Which of 10 films that contain lutetium has a band gap of 2.7 eV, within 0.1 eV? To answer this, we calculated the band gap of the candidates one at a time, with PBE in VASP. The mean nearest-neighbour distance of each candidate is known from earlier calculations and is listed in the table below.

```
candidate,crystal structure,film,mean nearest-neighbour distance (Å)
LuYBiAs(11-20),R3m,8.4 Å,2.8565
LuYO3(11-20),P3m1,3.6 Å,2.0861
LuScSb2(001),–,"12 Å, Lu at the surface",2.9511
Lu2BiAs(001),–,"12 Å, As at the surface",2.8997
Lu2Si2O7(110),C2/m,15.9 Å,1.7388
LaLu2YO6(11-20),–,"8 Å, Y at the surface",2.1557
LuAuGe(11-20),P6_3mc,4.4 Å,2.7693
LuHf(0001),–,"11 Å, Hf at the surface",3.1343
LuYV2O8(100),I-4m2,3.6 Å,1.8116
LuAlO3(11-20),R3c,7.9 Å,1.9095
```

The selection was guided by the trend seen earlier for films that contain lutetium, in which a larger mean nearest-neighbour distance mostly comes with a smaller band gap.

Our starting point was Lu2BiAs(001), for which the calculation gave 0.0 eV. As that fell short of the target, LaLu2YO6(11-20) followed, a crystal with a smaller mean nearest-neighbour distance (2.1557 Å), and it gave 2.6 eV. The search therefore stopped with this crystal as the one being looked for.